Screening crystals of space group P-6m2 by elastic constant C11

This memo tracks a search through 12 crystals of space group P-6m2 for an elastic constant C11 of 210 GPa, within 20 GPa. Each candidate is run separately with PET-OMat-S in UPET 0.3.1.

Here is the mean nearest-neighbour distance of each candidate, taken from earlier calculations:

\begin{tabular}{lr}
\hline
candidate & mean nearest-neighbour distance (Å) \\
\hline
Mg7Cd & 3.1466 \\
Hf2NCl & 2.4244 \\
Al6CuPt & 2.5341 \\
InNi3Bi & 2.5473 \\
Pt4SiGe & 2.5455 \\
Ni2CuSn & 2.4319 \\
Sc2Te2Se & 2.8049 \\
TaMo5N6 & 2.1890 \\
Ti2Ta2VN5 & 2.1521 \\
Rb6AsP & 3.5319 \\
V5MoN6 & 2.0788 \\
TiMoSi2 & 2.5722 \\
\hline
\end{tabular}

Among crystals of space group P-6m2, those with a larger mean nearest-neighbour distance mostly have a lower elastic constant C11, judging by earlier results. That shapes which candidate we try. Starting with V5MoN6, we get an elastic constant C11 of 653 GPa. That is too high, so we move to a crystal with a larger mean nearest-neighbour distance: Mg7Cd, at 3.1466 Å. It gives 63 GPa. Linear estimate from the last two results: a mean nearest-neighbour distance of about 2.8806 Å. Among the candidates left, Sc2Te2Se is closest (2.8049 Å) and gives 77 GPa. Since the value is too low, we try Pt4SiGe, which has a smaller mean nearest-neighbour distance of 2.5455 Å. Result: 219 GPa. This is the crystal we were looking for, so the search stops after four runs.